## Locating the biaxial strain in the (100) plane at which InAuO (Cmme) reaches a set volume per atom

We search for the biaxial strain in the (100) plane that brings the volume per atom of InAuO (Cmme) to 19.458 Å³, allowing 0.020 Å³, using PBEsol in VASP. Runs are possible only at -3, -2, -1 and 0 %, so the answer is limited to these settings.

We start at 0 % and obtain 19.720 Å³.

Setting -2 % is tried next and gives 19.454 Å³. The choice follows from the last result being too high, since stretching a crystal usually gives it more volume. This is within the tolerance, so the search stops here.